We look among 11 antimony-doped crystals for one whose substitution energy equals 0.87 eV to within 0.20 eV. Each candidate in turn receives a PBEsol calculation in VASP. The starting point is the change in volume per atom of each candidate, which earlier calculations supply as follows.

\begin{tabular}{lrrr}
\hline
candidate & crystal structure & defect & change in volume (\%) \\
\hline
VRuCN & P3m1 & Sb-doped, cell of 32 atoms & 3.296 \\
PbSnS2 & Pmmm & Sb-doped, cell of 24 atoms & 1.698 \\
ZnGa2S4 & I-4 & Sb-doped, cell of 35 atoms & 4.420 \\
SiGeSn2O8 & Cmmm & Sb-doped, cell of 24 atoms & 1.780 \\
NbO & Pm-3m & Sb-doped, cell of 24 atoms & 2.455 \\
Zn2BeHgTe4 & Pmm2 & Sb-doped, cell of 32 atoms & -0.380 \\
Al4As3P & Amm2 & Sb-doped, cell of 32 atoms & 1.596 \\
La2SeO2 & P-3m1 & Sb-doped, cell of 30 atoms & 1.767 \\
Zn5Te4S & R3m & Sb-doped, cell of 40 atoms & 1.837 \\
Ni2SiO4 & spinel & Sb-doped, cell of 28 atoms & 5.402 \\
Mg4TeSe3 & P-43m & Sb-doped, cell of 32 atoms & 1.588 \\
\hline
\end{tabular}

For antimony-doped crystals, previous results indicate that change in volume per atom and substitution energy mostly rise together, so that a larger change in volume per atom points to a higher substitution energy. This serves as a guide in the search. We take Sb-doped PbSnS2 first and obtain a substitution energy of 1.54 eV. The value lies above the target. We therefore choose Sb-doped Mg4TeSe3, with a smaller change in volume per atom of 1.588 %, and obtain 3.17 eV. Contrary to the rule of thumb, Sb-doped Mg4TeSe3 takes us further from the target. The change in volume per atom alone does not decide the outcome, and the search goes on. Since the result exceeds the target, the next candidate has a smaller change in volume per atom. We take Sb-doped Zn2BeHgTe4 (−0.380 %) and find 0.96 eV. The crystal therefore satisfies the condition, and the search stops here.